## Screening the defect formation energy of gallium vacancies

Among 14 gallium vacancies, we seek one whose defect formation energy is 6.08 eV within 0.20 eV, calculating candidates one by one with PET-OMat-S in UPET.

The table below lists the outward shift of the neighbours of every candidate, taken from earlier calculations.

<table>
<tr><th>candidate</th><th>crystal structure</th><th>defect</th><th>mean outward shift of neighbours (Å)</th></tr>
<tr><td>AlGa4As4P</td><td>Cm</td><td>Ga vacancy (site 1 of 4), cell of 29 atoms</td><td>−0.23</td></tr>
<tr><td>GaAs</td><td>Cmc2_1</td><td>Ga vacancy, +1% biaxial strain in the (10-10) plane, cell of 31 atoms</td><td>−0.24</td></tr>
<tr><td>SrGa2NiPt</td><td>P4/nmm</td><td>Ga vacancy (4-fold site), cell of 29 atoms</td><td>0.07</td></tr>
<tr><td>NaGa4</td><td>I4/mmm</td><td>Ga vacancy (4-fold site), cell of 24 atoms</td><td>0.06</td></tr>
<tr><td>Ga3Sb2P</td><td>P3m1</td><td>Ga vacancy (next to 4 Sb), cell of 23 atoms</td><td>−0.29</td></tr>
<tr><td>Al2GaInP4</td><td>P3m1</td><td>Ga vacancy, cell of 31 atoms</td><td>−0.03</td></tr>
<tr><td>Ga3SbAsP</td><td>P3m1</td><td>Ga vacancy (next to 3 As and 1 Sb), cell of 23 atoms</td><td>−0.27</td></tr>
<tr><td>YScGaN3</td><td>P3m1</td><td>Ga vacancy, −3% biaxial strain in the (0001) plane, cell of 23 atoms</td><td>0.11</td></tr>
<tr><td>AlGa3P4</td><td>Pmm2</td><td>Ga vacancy (site 2 of 2), cell of 31 atoms</td><td>−0.11</td></tr>
<tr><td>Ga3InO6</td><td>R3</td><td>Ga vacancy (site 2 of 3), cell of 39 atoms</td><td>0.20</td></tr>
<tr><td>Ga6PN5</td><td>P3m1</td><td>Ga vacancy (site 6 of 6), cell of 35 atoms</td><td>0.29</td></tr>
<tr><td>Ga2AsP</td><td>C2</td><td>Ga vacancy (next to 2 As and 2 P), cell of 35 atoms</td><td>−0.14</td></tr>
<tr><td>GaInSbAs</td><td>P3m1</td><td>Ga vacancy (next to 4 As), cell of 31 atoms</td><td>−0.10</td></tr>
<tr><td>Sc2GaN3</td><td>P3m1</td><td>Ga vacancy (site 1 of 2), cell of 35 atoms</td><td>0.49</td></tr>
</table>

Within gallium vacancies, those with a larger outward shift of the neighbours have mostly shown a higher defect formation energy in earlier results, and the selection follows this rule.

First, the Ga vacancy in Ga6PN5 is calculated, giving a defect formation energy of 4.69 eV. A value that is too low calls for a larger outward shift of the neighbours, so the Ga vacancy in Sc2GaN3, whose outward shift of the neighbours is 0.49 Å, is calculated next, giving 6.07 eV. This crystal meets the target of 6.08 eV, so the search ends after two runs.